# Tuning the mean nearest-neighbour distance of AlGa2Ag3O6 (C2/m) by strain along [001] under uniaxial stress

At what strain along [001] under uniaxial stress does the mean nearest-neighbour distance of AlGa2Ag3O6 (C2/m) reach 1.9879 Å, within 0.0004 Å? Calculations with MS1 in VASP were used to find out. Calculations are available only at the following settings: -1, 0, +1 and +2 %.

The search begins at +2 %, which gives 1.9899 Å. The value so far is too high. Since stretching a crystal usually moves its atoms apart, the next setting to try is 0 %, which gives 1.9845 Å.

A straight line through the last two runs reaches the target at about +1.3 %. The nearest available setting is +1 %, which gives 1.9878 Å. That is close enough to the target of 1.9879 Å, and the search ends.

Each run discussed above appears in the table below, in the order it was performed.

```
strain (%)  mean nearest-neighbour distance (Å)
2                                        1.9899
0                                        1.9845
1                                        1.9878
```